The question is which of 11 crystals of space group I-4 that contain sulfur reaches a density of 4.647 g/cm³ within 0.090 g/cm³. Each candidate gets its own PBEsol calculation in GPAW.

For each candidate the table gives the known mean atomic mass.

<table>
<tr><th>candidate</th><th>mean atomic mass (u)</th></tr>
<tr><td>ZrHf2TiS8</td><td>62.7</td></tr>
<tr><td>Li2ZnSiS4</td><td>29.4</td></tr>
<tr><td>ZnAu2SnS4</td><td>88.3</td></tr>
<tr><td>ZnCu2GeS4</td><td>49.2</td></tr>
<tr><td>LaLuNb2S8</td><td>63.0</td></tr>
<tr><td>MgAg2GeS4</td><td>55.1</td></tr>
<tr><td>ZnAu2SiS4</td><td>77.0</td></tr>
<tr><td>GaCdBiS4</td><td>74.2</td></tr>
<tr><td>ZnAg2SiS4</td><td>54.7</td></tr>
<tr><td>Cu2ZnSnS4</td><td>54.9</td></tr>
<tr><td>ZnCu2SiS4</td><td>43.6</td></tr>
</table>

Earlier results for crystals of space group I-4 that contain sulfur show that those with a higher mean atomic mass mostly have a higher density. I use this to guide the choice.

The first run, on ZnCu2GeS4, gives 4.460 g/cm³. Too low, so I move to a higher mean atomic mass and pick Cu2ZnSnS4 (54.9 u). The result is 4.678 g/cm³. The result is close enough to 4.647 g/cm³, which makes this the crystal I was after.